We look for a crystal among 11 crystals of space group Pmm2 with a lattice parameter a of 4.509 Å, to within 0.010 Å. Each candidate is calculated separately, using PBE+D3(BJ) in SIESTA.

We already have the mean atomic mass for all candidates, as listed here.

```
candidate      mean atomic mass (u)
MgZn3Se4                         67
CaMgAsI                          67
BaSn2PbO6                        68
MgHgTeSe                        108
MgZn2HgSe4                       84
CdHgTeSe                        130
MgZn2CdTe4                       97
GaIn3Sb2As2                     101
Al3GaSb2As2                      68
Al4BiSbP2                        63
AlGaIn2Sb2As2                    90
```

To choose the next candidate, the workflow relies on earlier results for crystals of space group Pmm2: in these, a higher mean atomic mass mostly comes with a larger lattice parameter a.

We start with Al3GaSb2As2, which gives 4.205 Å. Since the value is too low, we pick MgHgTeSe, whose mean atomic mass is higher at 108 u. The calculation gives 4.516 Å. Its result is within the tolerance, so the search stops here with this crystal as the answer.